Finding the biaxial strain in the (0001) plane at which SiGePbC (P3m1) reaches a given density

Aim: find the biaxial strain in the (0001) plane at which SiGePbC (P3m1) has a density of 7.13 g/cm³ (tolerance 0.02 g/cm³). Method: PBEsol, run in VASP 6.6.1. The available settings are -3.6, -2.4, -1.2 and 0 %. No runs are possible between or beyond them.

First run at −2.4 %: 7.00 g/cm³. As the value is too low and stretching a crystal usually lowers its density, the search moves to −3.6 %. This gives 7.13 g/cm³. That meets the target of 7.13 g/cm³ within tolerance. No further runs needed.